# Tuning the product of resistivity and mean free path of Re (hcp) by pressure

For Re (hcp), the pressure is adjusted until the product of resistivity and mean free path comes to 5.78 ×10⁻¹⁶ Ω m², within 0.01 ×10⁻¹⁶ Ω m². The product of resistivity and mean free path is calculated with PBEsol in GPAW 26.7.0. Runs are available only at 0, 2.5, 5, 7.5 and 10 GPa.

At 0 GPa, the first run gives 5.83 ×10⁻¹⁶ Ω m². The starting setting was the most extreme one available. Its value exceeded the target. Settings on the far side do not exist, so the search moved the other way. With 2.5 GPa, the value is 5.78 ×10⁻¹⁶ Ω m². The search finished after two runs. The last result is within the tolerance.